Among 10 films with (100) faces, we search for one with an ionisation energy of 4.810 eV, within 0.050 eV, calculating each candidate in turn with PBE in the unnamed code. The table below shows the band gap of every candidate, taken from earlier calculations.

\begin{tabular}{lrrr}
\hline
candidate & crystal structure & film & band gap (eV) \\
\hline
LiLaTiO4(100) & P4/nmm & 9.4 Å & 2.285 \\
YSc4N5(100) & C2/m & 9.4 Å & 0.658 \\
TiNbO4(100) & P-42\_1m & 9.5 Å & 0.147 \\
KLaHf2O6(100) & Imm2 & 5.9 Å & 3.392 \\
TiSiO4(100) & Cmmm & 12.6 Å & 1.393 \\
B2Te5(100) & I4/m & 8.0 Å & 0.882 \\
GaIn4Sb5(100) & I-4m2 & 9.3 Å & 0.509 \\
VMnO4(100) & Pmn2\_1 & 8.6 Å & 0.218 \\
Al3AsN2(100) & Imm2 & 4.9 Å & 1.000 \\
AlIn2As2N(100) & Imm2 & 3.8 Å & 0.728 \\
\hline
\end{tabular}

Among films with (100) faces, a larger band gap mostly goes with a higher ionisation energy, according to earlier results. The search uses this to pick its next candidate.

First up is LiLaTiO4(100), yielding 4.959 eV.

Too high. We turn to TiSiO4(100), whose band gap is smaller at 1.393 eV, and obtain 7.556 eV.

TiSiO4(100) goes the wrong way, which shows that the band gap alone does not decide the outcome. We carry on. To bring the value down, we try VMnO4(100), with a band gap of 0.218 eV, which is smaller. It returns 5.676 eV.

Since the value lies above the target, we choose TiNbO4(100) for its smaller band gap, 0.147 eV. Its result is 4.785 eV.

The result for TiNbO4(100), 4.785 eV, meets the target, and the search ends after four runs.